Target density for GaIn4As5 (Cm): search over share of In replaced by Al

For GaIn4As5 (Cm), the share of In replaced by Al giving a density of 5.04 g/cm³ within 0.07 g/cm³ is located by calculations with r2SCAN in VASP. Calculations are available only at the following settings: 0, 37.5, 62.5, 75 and 100 %.

At 75 %, the first run yields 4.45 g/cm³. Being too low, and with the direction not yet known from one run, the result calls for a second run at 62.5 %. This gives 4.66 g/cm³. The linear estimate from the last two runs is about 40 %. The run is made at 37.5 %, the nearest available setting, and gives 5.02 g/cm³. This lies within the tolerance of the target value, and the search ends here.